This memo tracks a search on Be (hcp). The strain along [0001] under uniaxial stress is varied until the c-axis product of resistivity and mean free path is 21.74 ×10⁻¹⁶ Ω m² within 0.40 ×10⁻¹⁶ Ω m². All runs use PBEsol in the unnamed code. We can run at -2.4, -1.2, 0, +1.2 and +2.4 % and at no other setting.

At +1.2 %, the first calculation gives 27.12 ×10⁻¹⁶ Ω m². That is too high. One run does not show which way to go, so a second run is made at 0 %. It gives 25.16 ×10⁻¹⁶ Ω m².

A linear estimate puts the target near -2.1 %. The run at -2.4 %, the nearest available, gives 21.91 ×10⁻¹⁶ Ω m². The target was 21.74 ×10⁻¹⁶ Ω m². This result is within the tolerance, so the search stops.